Let's find a crystal among 11 crystals of space group Cmmm whose longitudinal speed of sound is 5.33 km/s, within 0.10 km/s. We run Quantum ESPRESSO with PBEsol on one candidate at a time. Earlier calculations give us the volume per atom of every candidate, as listed here:

| candidate | volume per atom (Å³) |
|---|---|
| VAl | 13.817 |
| NbAl | 16.375 |
| GeSnO4 | 10.792 |
| TiNbMo2 | 15.865 |
| TaAl | 16.317 |
| ZrGe2SnO8 | 10.954 |
| WMo | 15.485 |
| TaNbMo2 | 16.327 |
| TiGe2SnO8 | 10.337 |
| TiSiO4 | 9.107 |
| HfSnO4 | 12.365 |

For crystals of space group Cmmm, earlier results suggest that a larger volume per atom mostly goes with a lower longitudinal speed of sound. That tells us which candidate to try.

We begin with WMo. The calculation gives 5.73 km/s. The result exceeds the target. The next choice, TaNbMo2, has a larger volume per atom of 16.327 Å³ and gives 5.39 km/s. That settles it: this is the crystal we were looking for, found after two runs.